**Setting the minimum direct gap of CdS (wurtzite) through the choice of strain along [0001] under uniaxial stress**

At which strain along [0001] under uniaxial stress does the minimum direct gap of CdS (wurtzite) come to 1.023 eV, within 0.005 eV? This is determined with PBEsol in the unnamed plane-wave code. Computations were restricted to -2, -1, 0, +1 and +2 %.

The calculation at 0 % comes first and gives 1.093 eV. Too high, but with one run the direction is unknown. A second run at −2 % gives 1.124 eV. Since the last step went the wrong way, +1 %, on the other side, comes next and gives 1.059 eV. From a straight line through the last two results, the target lies at about +2.7 %. We run at +2 %, the nearest setting available, and obtain 1.021 eV. With 1.021 eV at +2 %, the target of 1.023 eV is reached after four runs.

The table below gives every run in chronological order.

| strain (%) | minimum direct gap (eV) |
|---|---|
| 0 | 1.093 |
| −2 | 1.124 |
| 1 | 1.059 |
| 2 | 1.021 |